# Picking a crystal by formation energy from crystals that contain ruthenium

Aim: find which of 14 crystals that contain ruthenium reaches a formation energy of -0.5047 eV/atom, give or take 0.1000 eV/atom. Method SevenNet-l3i5, program SevenNet, one crystal at a time.

For all candidates the mean atomic mass is known beforehand, as listed here:

| candidate | structure | mean atomic mass (u) |
|---|---|---|
| RhRu5 | R32 | 101 |
| Sr2RuPbO6 | P4/mmm | 58 |
| KLaRu2O6 | Imm2 | 48 |
| CoRu | CsCl type | 80 |
| LaRu3Pb2 | P6/mmm | 143 |
| AlCoRu | half-Heusler | 62 |
| Ru2SiGe | P2_1 | 76 |
| Cs4PtRuF12 | P-3m1 | 59 |
| Sr2TaRuO6 | C2/m | 55 |
| NbRuPb2O6 | P4/mmm | 70 |
| ScRu | CsCl type | 73 |
| Ni7Ru | Im-3m | 64 |
| MnRuGe | P6_3/mmc | 76 |
| NiRuGe4 | R-3m | 75 |

My choice follows earlier results for crystals that contain ruthenium, in which a higher mean atomic mass mostly came with a higher formation energy.

1. Run 1 is MnRuGe, giving -0.1770 eV/atom.
2. The result is too high. Next is NbRuPb2O6, with a mean atomic mass of 70 u, which is lower. It gives -1.4901 eV/atom.
3. A straight line through the last two results puts the target at a mean atomic mass of about 75 u. Of the candidates left, NiRuGe4 is nearest (75 u), and it gives -0.2015 eV/atom.
4. Too high. I switch to a lower mean atomic mass, choosing ScRu at 73 u: -0.5343 eV/atom.

That is the one. I stop here.